For ScCu2N2Cl (P-6m2), the thickness of a film with (11-20) faces is varied until the mean nearest-neighbour distance is 1.987 Å within 0.002 Å. Each run is a PBEsol calculation in the unnamed plane-wave code. Calculations are available at 4.8, 6.3, 7.9 and 9.5 Å and at no other settings.

A first calculation at 4.8 Å yields 1.967 Å. Result too low at the extreme setting used first. Only one side is left to try, starting with 6.3 Å: 1.987 Å. This is within the tolerance, so the search ends.